So, for FeSbO2F2 (C2/c), we're looking for the biaxial strain in the (100) plane where the density comes out at 5.318 g/cm³, within 0.010 g/cm³. Each run is an r2SCAN calculation in VASP. Our options for the calculation are -1, 0, +1 and +2 %. Any answer has to be one of these.

We start at 0 % and get 5.225 g/cm³. We are too low at this point. The physics helps here: stretching a crystal usually lowers its density. So we move to -1 %, and that gives 5.314 g/cm³. That is within the tolerance, so we stop.